# Selecting a crystal with a target elastic constant C12 from crystals that contain cobalt

The question addressed here is which of 13 crystals that contain cobalt has an elastic constant C12 of 210.25 GPa, within 3.00 GPa. The elastic constant C12 is calculated with LDA in CP2K for one candidate at a time.

Previous calculations supply the volume per atom of all candidates considered here, which are listed in the following table.

| candidate | structure | volume per atom (Å³) |
|---|---|---|
| TiCoBi | half-Heusler | 17.2 |
| CoBi | NiAs type | 17.9 |
| MnCoS | half-Heusler | 12.4 |
| VCo2Si2 | I4/mmm | 11.7 |
| ZrTiCo2As2 | P-4m2 | 14.7 |
| Co2NiTe4 | spinel | 20.3 |
| FeCo | WC type | 9.6 |
| CoGe2 | fluorite | 14.2 |
| ZrTiCo2P2 | P-4m2 | 13.7 |
| Al2Co | CdI2 type | 12.8 |
| ZrTiCo2Sb2 | P-4m2 | 17.0 |
| TiCoAs | half-Heusler | 13.8 |
| ZrTiCo2Bi2 | P-4m2 | 18.1 |

Among crystals that contain cobalt, a larger volume per atom has mostly gone together with a lower elastic constant C12 in earlier results, which provides a guide for the search. The search opens with MnCoS, for which the elastic constant C12 comes to 162.46 GPa. Since this is too low, a crystal with a smaller volume per atom is taken next: FeCo, with a volume per atom of 9.6 Å³, which gives 208.98 GPa. It follows that this is the crystal being looked for, found after two runs.